Search over strain along [11-20] under uniaxial stress for the volume per atom of InGaZnO4 (R3m)

The aim was a volume per atom of 12.092 Å³ for InGaZnO4 (R3m), with a tolerance of 0.010 Å³, reached by varying the strain along [11-20] under uniaxial stress. All runs were done in CP2K 2026.2 at the optB88-vdW level. Runs were available for -4.5, -3, -1.5 and 0 %, and only for these.

At 0 %, the starting point, the result was 12.211 Å³. -3 % was run next and gave 12.088 Å³. It lay on the side indicated by physics, since stretching a crystal usually gives it more volume and the value so far had been too high. The result lay within the tolerance of the target, so no further runs were made. Interpolated between the runs, exactly 12.092 Å³ would have been reached at about -2.90 %.